Using PBEsol in VASP 6.6.1, we look for the pressure that brings the lattice parameter a of ZrPtSi4 (Amm2) to 4.1261 Å, within 0.0050 Å. The answer has to come from a fixed set of settings, because runs are possible only at 0, 3, 6 and 12 GPa.

Our first setting is 0 GPa. It gives 4.1386 Å. So far the result is too high. We know that pressure usually shortens the lattice parameters. This points us to 6 GPa, and the run there gives 4.0927 Å. A linear estimate from the last two runs points to about 1.6 GPa. We run at 3 GPa, the closest setting we have, and get 4.1148 Å. No available setting meets the tolerance. The target of 4.1261 Å falls between 0 GPa and 3 GPa, of which 3 GPa comes closer with 4.1148 Å. Interpolating linearly between them, we expect the target at roughly 1.6 GPa.